## Mean nearest-neighbour distance of Mo2TeS3 (single layer) as a function of share of S replaced by Se

This entry tracks a search over share of S replaced by Se for Mo2TeS3 (single layer). The target is a mean nearest-neighbour distance of 2.5567 Å within 0.0060 Å, and each run uses Stillinger-Weber in LAMMPS. Only 0, 33.3, 66.7 and 100 % are available as settings for the runs.

Run 1, at 33.3 %, comes out at 2.4580 Å. The value lies below the target. Since one run cannot tell which direction helps, a second is made at 0 %, with 2.4354 Å. Wrong direction. Switching to the other side, 66.7 % gives 2.4973 Å. The value moved toward the target without reaching it. A run further along, at 100 %, returns 2.5586 Å. That is within tolerance, so the search stops here. Exactly 2.5567 Å would correspond to about 99.0 %, interpolated between runs.

For reference, here are the runs above in the sequence they were carried out.

| share replaced (%) | mean nearest-neighbour distance (Å) |
|---|---|
| 33.3 | 2.4580 |
| 0 | 2.4354 |
| 66.7 | 2.4973 |
| 100 | 2.5586 |